### Selecting one of the crystals of four elements by its maximum zone-centre phonon frequency without LO shift

Among 12 crystals of four elements, we seek one whose maximum zone-centre phonon frequency without LO shift is 772.40 cm⁻¹, to within 20.00 cm⁻¹. Each candidate is calculated in turn with SevenNet-0, using SevenNet.

Earlier work has established the mean nearest-neighbour distance of all candidates. The values are as follows.

```
candidate            mean nearest-neighbour distance (Å)
CoNi2RuSi8 (R3m)                                    2.33
Fe2CoNi3Pd2 (C2/m)                                  2.54
Ba3Sc2O5F2 (I4/mmm)                                 2.33
BaNbMnP2 (I-4m2)                                    2.63
V4AsC2Cl (P-6m2)                                    2.21
AlGaCu2O4 (P2/m)                                    1.90
Zr2VRu3Si3 (Amm2)                                   2.53
BaHfTi2O7 (Imma)                                    2.03
Na2Li2SeS (R3m)                                     2.72
NbInGe2O6 (P4/mmm)                                  2.14
PdPt2RuGe4 (Pm)                                     2.52
LaLuAl2O6 (R32)                                     1.99
```

Since earlier results for crystals of four elements show that a larger mean nearest-neighbour distance mostly accompanies a lower maximum zone-centre phonon frequency without LO shift, we let the mean nearest-neighbour distance guide the choice. For BaHfTi2O7, the first candidate, the maximum zone-centre phonon frequency without LO shift is found to be 934.32 cm⁻¹. The value lies above the target, which points to a crystal with a larger mean nearest-neighbour distance. For V4AsC2Cl, with 2.21 Å, the result is 554.34 cm⁻¹. A linear estimate from the last two results places the target near a mean nearest-neighbour distance of 2.11 Å. The closest remaining candidate is NbInGe2O6, with 2.14 Å. It yields 779.12 cm⁻¹. This crystal is therefore the one sought, and the search ends here.